This entry follows a search among 9 crystals that contain magnesium for a mean nearest-neighbour distance of 1.93 Å, to within 0.03 Å. Each candidate was calculated in turn with SevenNet-0 in SevenNet. Below are the candidates with their mean atomic mass, a property known in advance.

```json
[
  {"candidate": "Mg2ScTaO6 (Pmm2)", "mean atomic mass (u)": 37.05},
  {"candidate": "Mg3CdO4 (P2/m)", "mean atomic mass (u)": 31.17},
  {"candidate": "Mg6TeSe5 (P3m1)", "mean atomic mass (u)": 55.69},
  {"candidate": "MgZnGa4O8 (F-43m)", "mean atomic mass (u)": 35.47},
  {"candidate": "MgAlGaSe4 (I-4)", "mean atomic mass (u)": 62.41},
  {"candidate": "MgZnCo2F10 (C2)", "mean atomic mass (u)": 28.40},
  {"candidate": "MgScGaC2 (P-4m2)", "mean atomic mass (u)": 32.60},
  {"candidate": "Mg6HgSn (P4/mmm)", "mean atomic mass (u)": 58.14},
  {"candidate": "MgZnCd2S4 (R3m)", "mean atomic mass (u)": 55.34}
]
```

Earlier data on crystals that contain magnesium point the way here. Those with a higher mean atomic mass mostly show a larger mean nearest-neighbour distance. First in line is MgScGaC2. Its mean nearest-neighbour distance is 2.29 Å. The result lies above the target. We therefore moved to a lower mean atomic mass and tried MgZnCo2F10 (28.40 u), which gives 1.91 Å. The calculation for MgZnCo2F10 gives 1.91 Å, which meets the target of 1.93 Å. In total the search used two runs.